For Na2Se (antifluorite), the biaxial strain in the (111) plane that gives a band gap of 2.692 eV within 0.002 eV is determined with r2SCAN, using VASP 6.6.1. No settings other than -0.5, 0, +0.5 and +1 % can be used for runs.

The initial calculation is performed at 0 % and yields 2.689 eV. This is too low, and one run does not show which way to go, so a second run is made at +1 %. It gives 2.613 eV.

Since the last step was in the wrong direction, -0.5 % is tried instead. It yields 2.693 eV. The search is concluded after three runs. The setting -0.5 % gives 2.693 eV, which meets the target of 2.692 eV. For exactly 2.692 eV, interpolation between the runs indicates a setting of about -0.375 %.